Adjusting pressure to reach a target maximum atomic spin moment in LaV2AgO6 (P4/mmm)

Calculations at the PBE level in CP2K are used here to find at which pressure the maximum atomic spin moment of LaV2AgO6 (P4/mmm) equals 1.020 μB, within 0.004 μB. For now, the runs are limited to the settings 0, 2, 4 and 8 GPa.

The first run, at 0 GPa, gives 1.111 μB. Starting from an end setting gave a result that is too high. The search therefore proceeds in the one direction left open, to 4 GPa, where the result is 1.076 μB. The last change moved toward the target without reaching it, and 8 GPa, further on, gives 1.022 μB. That is close enough to 1.020 μB, and the search stops after three runs.